Finding a target volume per atom for TaPb2AsO6 (Amm2) by varying the strain along [001] under uniaxial stress

We want to find the strain along [001] under uniaxial stress at which TaPb2AsO6 (Amm2) has a volume per atom of 14.77 Å³, allowing 0.02 Å³ either way. Each run is a calculation with PET-OMAD-S in UPET 0.3.1. Runs are available at -2, -1, 0, +1 and +2 % and at no other settings.

The first run, at 0 %, gives 14.55 Å³. The value so far is too low. We know that stretching a crystal usually gives it more volume, so the next setting to try is +1 %. It gives 14.66 Å³.

A straight line through the last two runs reaches the target at about +2.0 %. The nearest available setting is +2 %, which gives 14.77 Å³. We are now close enough to the target of 14.77 Å³, and the search is complete after three runs.